Search log for TiGeO4 (P-42_1m): which biaxial strain in the (001) plane gives a density of 5.22 g/cm³, with a tolerance of 0.01 g/cm³? Each point is an r2SCAN calculation in VASP. Runs can be done at -2.25, -1.5, -0.75 and 0 % only.

A first run is made at -1.5 % and gives 5.25 g/cm³. Because stretching a crystal usually lowers its density, a value that is too high means stepping toward 0 %. Result: 5.15 g/cm³. A straight line through the last two runs reaches the target near -1.05 %. The nearest available setting is -0.75 %, which gives 5.20 g/cm³. Search ends without a match. The target of 5.22 g/cm³ lies between the results for -1.5 % and -0.75 %, which are neighbouring settings, but neither is within tolerance. Closest is -0.75 % at 5.20 g/cm³. A straight line between the two results reaches the target at about -1.05 %.